# Selecting from crystals that contain magnesium by elastic constant C13

Task: among 9 crystals that contain magnesium, identify one whose elastic constant C13 is 17 GPa to within 2 GPa. The elastic constant C13 is obtained with PBEsol calculations in the unnamed plane-wave code, one crystal at a time. We begin with the mean nearest-neighbour distance of each candidate, known from earlier calculations.

| candidate | mean nearest-neighbour distance (Å) |
|---|---|
| La2Mg17 (R-3m) | 3.03 |
| Mg2HfSiO6 (R3) | 1.88 |
| Sr3MgO4 (P4/mmm) | 2.30 |
| MgSn2As2 (R-3m) | 2.77 |
| MgZn5Se2S4 (P3m1) | 2.34 |
| MgZn4O5 (R3m) | 1.97 |
| MgSn2Sb2 (R-3m) | 2.96 |
| MgCd3Se2S2 (P3m1) | 2.53 |
| MgSn2P2 (R-3m) | 2.68 |

In earlier results for crystals that contain magnesium, the mean nearest-neighbour distance and elastic constant C13 mostly move in opposite directions, a larger mean nearest-neighbour distance going with a lower elastic constant C13. This shapes the choice.

The calculation for Mg2HfSiO6, taken first, gives 74 GPa. Too high. We therefore take MgSn2Sb2, whose mean nearest-neighbour distance is larger (2.96 Å), and obtain 34 GPa. Above target, so the next candidate has a larger mean nearest-neighbour distance. This is La2Mg17, at 3.03 Å, giving 17 GPa. We have found the crystal matching 17 GPa, after three runs.